What we want is the biaxial strain in the (0001) plane at which FeCuSe2 (P3m1) has a strain normal to the plane of 0.572 %, give or take 0.100 %. To find it, we run PBE calculations in VASP. Our options for the calculation are -1.5, -0.75, +0.75 and +1.5 %. Any answer has to be one of these.

Our first run is at +1.5 %, and it returns -1.168 %. We are too low at this point. The physics helps here: a crystal that is stretched in a plane usually gets thinner across it. So we move to -0.75 %, and that gives 0.580 %. So we are within the tolerance of the target and can stop here. If we interpolate between the runs, we'd hit exactly 0.572 % at roughly -0.740 %.